Calculations with PBE in GPAW are used to find the biaxial strain in its plane at which the maximum zone-centre phonon frequency without LO shift of InSe (single layer) equals 214 cm⁻¹ to within 1 cm⁻¹. Calculations are restricted to the settings 0, +1, +2 and +3 %.

The initial calculation is made at 0 % and returns 217 cm⁻¹. Setting +1 % was chosen next. The first run, at the end of the available range, had given a value above the target, which leaves only settings on one side. The run with +1 % gives 214 cm⁻¹. This is within tolerance of the target, and the search ends.